Calculations with PBEsol in VASP 6.6.1 determine the strain along [001] under uniaxial stress at which ScAlO3 (Pnma) has a minimum direct gap of 4.838 eV, to within 0.008 eV. Runs are available only at -3, -1.5, 0, +1.5 and +3 %.

First run, at +3 %: 4.630 eV. The first run used the setting at one end of the range, and its value came out too low. That leaves only the settings on one side, so 0 % is tried next. It gives 4.816 eV. The value moved toward the target without reaching it, so the next run goes further, to -1.5 %. It gives 4.855 eV. No setting meets the tolerance. The target 4.838 eV lies between the results of the neighbouring settings -1.5 % and 0 %, but neither is close enough. The closest is -1.5 %, at 4.855 eV. Linear interpolation between the two reaches the target at about -0.8 %.